Finding the share of N replaced by P that gives GaN (zinc blende) its desired density

The aim here is to find the share of N replaced by P at which GaN (zinc blende) attains a density of 4.0 g/cm³, to within 0.1 g/cm³. The answer comes from calculations with PBE, run in Quantum ESPRESSO 7.5. Within this study, a crystal can be computed at 0, 25, 50, 75 and 100 % only.

A first calculation at 50 % yields 4.8 g/cm³. The value exceeds the target. Since one point alone gives no direction, a further run follows at 0 %, yielding 5.9 g/cm³. On a linear estimate from the last two runs, the target lies near 86 %. The nearest setting on offer is 75 %, with a result of 4.4 g/cm³. Drawing a straight line through the last two points places the target near 95 %. The run is made at 100 %, the nearest possible setting, and returns 4.0 g/cm³. The result falls within the tolerance, which concludes the search.